# Looking through crystals of space group R3m for a wanted minimum direct gap

Aim: among 10 crystals of space group R3m, find one with a minimum direct gap of 4.8 eV (tolerance 0.1 eV). Each candidate is calculated in turn with HLE17, using VASP. These calculations use geometries relaxed earlier with r2SCAN.

The mean atomic mass of each candidate is already known:

| candidate | mean atomic mass (u) |
|---|---|
| AgCSN | 41.5 |
| GaInSe2 | 85.6 |
| Mg2Cd2HgTe5 | 111.2 |
| Al3GaInAs5 | 64.0 |
| Al3GaInP5 | 42.0 |
| AlInAsP | 61.9 |
| Al3GaInN5 | 33.6 |
| Al3GaInSb5 | 87.4 |
| AlN | 20.5 |
| Al3In2As3P2 | 59.7 |

Earlier results for crystals of space group R3m show that those with a higher mean atomic mass mostly have a smaller minimum direct gap. Used this to choose the next candidate. Started with Al3GaInAs5. Its minimum direct gap comes out at 0.7 eV. Going to a lower mean atomic mass because the value is too low: AlN, mean atomic mass 20.5 u, result 4.8 eV. This is the crystal sought (target 4.8 eV). Search stopped after two runs.